At which strain along [001] under uniaxial stress does Ti2SnPb3O9 (Cm) attain a density of 8.48 g/cm³ (tolerance 0.01 g/cm³)? This is addressed with r2SCAN calculations performed in VASP. Calculations are available only at the following settings: -4.5, -3, -1.5 and 0 %.

Starting at 0 %, the calculation returns 8.35 g/cm³. The current value is too low. Since stretching a crystal usually lowers its density, the next run uses -3 % and gives 8.49 g/cm³. The target of 8.48 g/cm³ is thus reached within tolerance after two runs. The interpolated setting for exactly 8.48 g/cm³ is about -2.79 %.